## Matching a wanted substitution energy within arsenic-doped crystals that contain phosphorus

Goal: find, among 13 arsenic-doped crystals that contain phosphorus, one with a substitution energy of 0.95 eV (±0.10 eV). Each candidate is calculated in turn with PET-OMat-S in UPET. Each candidate's change in volume per atom, from earlier calculations:

| candidate | crystal structure | defect | change in volume (%) |
|---|---|---|---|
| MnNiP | P-62m | As-doped, cell of 27 atoms | 1.8 |
| LiMgP | half-Heusler | As-doped, cell of 48 atoms | 0.6 |
| CaP | P-62m | As-doped, cell of 72 atoms | 0.3 |
| LiFeP | P4/nmm | As-doped, cell of 24 atoms | 1.2 |
| LiPF6 | R-3 | As-doped, +3% biaxial strain in the (0001) plane, cell of 32 atoms | 1.3 |
| GaP | I-4m2 | As-doped, +2.4% biaxial strain in the (001) plane, cell of 32 atoms | 0.5 |
| Li3PO4 | Pmn2_1 | As-doped, cell of 32 atoms | 2.3 |
| Na4HgP2 | R-3m | As-doped, cell of 28 atoms | 1.0 |
| NiSi3P4 | I-42m | As-doped, cell of 32 atoms | 1.3 |
| Ga3InP4 | R3m | As-doped, cell of 32 atoms | 0.8 |
| LiPSe2 | Cc | As-doped, +2.4% biaxial strain in the (100) plane, cell of 32 atoms | 0.0 |
| Mg3P2 | Ia-3 | As-doped, cell of 40 atoms | 0.6 |
| InTlP2S7 | C2 | As-doped, cell of 33 atoms | 1.3 |

Going by past results for arsenic-doped crystals that contain phosphorus, those with a larger change in volume per atom mostly show a higher substitution energy, and the candidate is chosen accordingly.

I started with As-doped Li3PO4. Its substitution energy comes out as 4.00 eV. Since the value is too high, the next candidate is As-doped Mg3P2, whose change in volume per atom is smaller (0.6 %). Result: 0.18 eV. Too low. A larger change in volume per atom should help, so the next candidate is As-doped Na4HgP2, with a change in volume per atom of 1.0 %. It gives -0.10 eV. The result of As-doped Na4HgP2 moved away from the target, so the change in volume per atom is only part of the picture. As the value fell short of the target, As-doped MnNiP, whose change in volume per atom is larger at 1.8 %, was calculated next and gave 0.97 eV. It matches 0.95 eV, which ends the search after four runs.